Question: which pressure gives TaCrAlC (P-3m1) a lattice parameter c of 13.01 Å, within 0.02 Å? It is answered by runs with r2SCAN in GPAW. Results can be obtained for 0, 5, 10, 15 and 20 GPa, and for no other settings.

At 0 GPa, the first run gives 13.22 Å.

So far the result is too high, and pressure usually shortens the lattice parameters. This points to 10 GPa as the next setting. It gives 13.01 Å. That result is close enough to the target of 13.01 Å, and the search stops after two runs.